This section looks for the share of Sb replaced by P at which the maximum zone-centre vibration frequency of AlSb (zinc blende) is 340.04 cm⁻¹, within 5.00 cm⁻¹. All runs use r2SCAN in VASP. The accessible settings are limited to 0, 25, 50, 75 and 100 %, and no intermediate values can be run.

Starting at 50 %, the result is 388.02 cm⁻¹. A second run at 100 % is needed, as the value is too high and one point does not show the direction. It gives 440.64 cm⁻¹. From a linear estimate through the last two runs, the target lies near 4 %. The run at 0 %, the closest available, gives 343.42 cm⁻¹. That result lies within the tolerance, so the search stops here after three runs.